# Finding the thickness of a film with (110) faces that gives LiInO (P4/mmm) a chosen mean nearest-neighbour distance

The task is to find the thickness of a film with (110) faces at which LiInO (P4/mmm) has a mean nearest-neighbour distance of 2.1302 Å, within 0.0010 Å. The calculations use PBE in Quantum ESPRESSO 7.5. Runs are possible only at 4.3, 6.4, 8.6 and 10.7 Å.

A first calculation at 4.3 Å yields 2.1373 Å.

The first run used an end setting. Its result is too high. So the remaining candidates all lie on one side. The run at 6.4 Å comes next. It yields 2.1304 Å. This matches the target of 2.1302 Å within the tolerance. The search stops here.